Which of 12 films that contain carbon has an electron affinity of 3.14 eV, within 0.10 eV? Calculations with PBE in GPAW answer this, one candidate at a time. It should be said that the structures were not relaxed in these calculations but had been relaxed beforehand with PBEsol. The band gap of each candidate is already known from earlier calculations and is listed in the following table.

\begin{tabular}{lrrr}
\hline
candidate & crystal structure & film & band gap (eV) \\
\hline
SiGePbC(11-20) & R3m & 3.8 Å & 0.84 \\
CaMgC2N4(010) & C2/m & 6.9 Å & 3.32 \\
Si2GeSnC2(11-20) & P3m1 & 7.0 Å & 0.15 \\
Al6SeC3S2(10-10) & – & 10 Å, Al at the surface & 1.57 \\
ZrSiC2(10-10) & P6\_3mc & 14.2 Å & 0.20 \\
Li2CO3(001) & C2/c & 8.4 Å & 5.06 \\
Al2CO(11-20) & R3m & 6.5 Å & 0.37 \\
SiC(110) & zinc blende & 10.8 Å, H-capped & 1.84 \\
Zn5Si5C5S3O2(11-20) & – & 8 Å, O at the surface & 0.54 \\
TiC(110) & zinc blende & 6.7 Å & 0.33 \\
ScAl5SeC3S2(10-10) & – & 10 Å, Sc at the surface & 1.50 \\
Al5GaSeC3S2(10-10) & – & 10 Å, Ga at the surface & 1.48 \\
\hline
\end{tabular}

Earlier results for films that contain carbon show that those with a larger band gap mostly have a smaller electron affinity. This guides the choice among the candidates.

The search starts with CaMgC2N4(010), and the result is 1.66 eV.

The value is below the target, and the next candidate is therefore Al5GaSeC3S2(10-10), whose band gap of 1.48 eV is smaller. Its result is 3.45 eV.

On a linear estimate from the last two results, the target corresponds to a band gap of roughly 1.80 eV. The closest remaining candidate is SiC(110), at 1.84 eV, which yields 3.18 eV.

The value lies within the tolerance, so this is the crystal the search was meant to find.